### Finding the strain along [0001] under uniaxial stress that gives Si3Ge3N8 (P-6) a chosen maximum zone-centre phonon frequency without LO shift

For Si3Ge3N8 (P-6), the task is to locate the strain along [0001] under uniaxial stress that gives a maximum zone-centre phonon frequency without LO shift of 983.46 cm⁻¹, with a tolerance of 0.60 cm⁻¹. The runs are done with PBEsol in the unnamed code. Runs exist for -1, -0.5, 0, +0.5 and +1 % and for no other settings, so the question has to be answered on this grid.

The search begins at 0 %, where the value is 976.54 cm⁻¹. Too low, then. To learn which way to go, a second run is made at +1 %, and it gives 971.91 cm⁻¹.

A straight line through the last two runs reaches the target at about -1.49 %. The nearest setting available is -1 %, which gives 983.61 cm⁻¹. This is within the tolerance of the target, so the search ends here.